### Finding the biaxial strain in the (001) plane that gives Ti2NbVN4 (Pmmm) a chosen mean nearest-neighbour distance

In this part I wanted to find out at which biaxial strain in the (001) plane the mean nearest-neighbour distance of Ti2NbVN4 (Pmmm) reaches 2.061 Å, within 0.001 Å. To answer this I ran calculations with PET-OMAD-S in UPET 0.3.1. My calculations are limited to the settings -3, -2, -1 and 0 %.

I started at -1 % and got 2.069 Å. Because stretching a crystal usually moves its atoms apart, and my value was too high, I tried -3 % next and obtained 2.051 Å.

A linear estimate from the last two runs put the target at about -1.9 %. I could not use that value exactly, so I ran -2 % instead and obtained 2.060 Å. Because this result is within the tolerance of the target, I did not need any further runs.

The table below lists all of my runs in the order I made them.

```
strain (%)	mean nearest-neighbour distance (Å)
-1	2.069
-3	2.051
-2	2.060
```